### Finding the pressure that gives WS2 (R3m) the wanted density

Task: find the pressure at which the density of WS2 (R3m) reaches 8.285 g/cm³, within 0.030 g/cm³. We answer this with PBE+D3(BJ) calculations in VASP 6.6.1. You can run the calculation at 0, 1.5, 3 and 4.5 GPa, but at no other setting.

First we calculate at 1.5 GPa. This gives 8.115 g/cm³. With 4.5 GPa we get 8.438 g/cm³. We chose this setting because the last value was too low and pressure raises the density. A straight line through the last two points crosses the target near 3.1 GPa. The closest setting we can run is 3 GPa. It gives 8.288 g/cm³. The result is within the tolerance. The search is done.